At which thickness of a film with (010) faces does Zn2Cd2TeSe3 (Cm) have a band gap of 1.411 eV, to within 0.050 eV? Calculations with PBEsol in Quantum ESPRESSO are used to answer this. For now, the runs are limited to the settings 4.2, 6.3, 8.4 and 10.5 Å.

A first run at 8.4 Å comes out at 1.589 eV.

That is too high, and one run does not show which way to go, so a second run follows at 10.5 Å. It gives 1.402 eV. With this result inside the tolerance, no further runs are needed.